The biaxial strain in the (0001) plane required for a set effective hole mass in GaInSe2 (P-6m2)

We seek the biaxial strain in the (0001) plane at which GaInSe2 (P-6m2) has an effective hole mass of 0.185 mₑ, to within 0.007 mₑ. The effective hole mass is calculated with PBE+D3(BJ) using VASP. Consider only -1.6, -0.8, 0 and +0.8 %, since runs at any other setting are not possible here.

The first run, at 0 %, gives 0.165 mₑ. Since the value is too low and one run does not fix the direction, a second point is taken at −1.6 %. It gives 0.229 mₑ. Drawing a straight line through the last two results puts the target near −0.50 %. The closest setting available is −0.8 %. It gives 0.200 mₑ. No available setting meets the tolerance. The target 0.185 mₑ falls between the results for −0.8 % and 0 %, which are adjacent settings. The closest result is 0.200 mₑ, at −0.8 %. A straight line between the two results gives about −0.46 % for the target.